Among 13 crystals that contain phosphorus, one with a minimum direct gap of 1.14 eV within 0.03 eV is searched for. Each candidate is calculated in turn with LDA using CP2K 2026.2. Relaxation of the crystal structures had been carried out with PBE+D3(BJ) in advance. For each candidate, the known mean atomic mass is given in the following table.

```json
[
  {"candidate": "NiPS3", "structure": "C2/m", "mean atomic mass (u)": 37},
  {"candidate": "CdPTe3", "structure": "C2/m", "mean atomic mass (u)": 105},
  {"candidate": "In2B4P3N3", "structure": "Amm2", "mean atomic mass (u)": 34},
  {"candidate": "Ga4PN3", "structure": "Imm2", "mean atomic mass (u)": 44},
  {"candidate": "AlB5P6", "structure": "Amm2", "mean atomic mass (u)": 22},
  {"candidate": "AsPN2Cl4", "structure": "Cm", "mean atomic mass (u)": 34},
  {"candidate": "VInP2Br2", "structure": "Pm", "mean atomic mass (u)": 65},
  {"candidate": "B4PN3", "structure": "Imm2", "mean atomic mass (u)": 15},
  {"candidate": "BiPN2Cl4", "structure": "Cm", "mean atomic mass (u)": 51},
  {"candidate": "B4PN3", "structure": "Pmm2", "mean atomic mass (u)": 15},
  {"candidate": "B2PN", "structure": "Pmm2", "mean atomic mass (u)": 17},
  {"candidate": "AlB5P3N3", "structure": "Cm", "mean atomic mass (u)": 18},
  {"candidate": "Si3Ge3As2P4", "structure": "Cm", "mean atomic mass (u)": 48}
]
```

The choice is guided by a trend seen in earlier results for crystals that contain phosphorus: as the mean atomic mass rises, the minimum direct gap mostly falls. The search starts with In2B4P3N3, for which 0.64 eV is obtained. Since the value is too low, B4PN3 (Imm2) is calculated next for its lower mean atomic mass of 15 u. The result is 1.27 eV. A straight line through the last two points meets the target at a mean atomic mass of about 19 u. The nearest remaining crystal is AlB5P3N3 (18 u), which gives 1.15 eV. This crystal is therefore the one that was sought, and the search ends.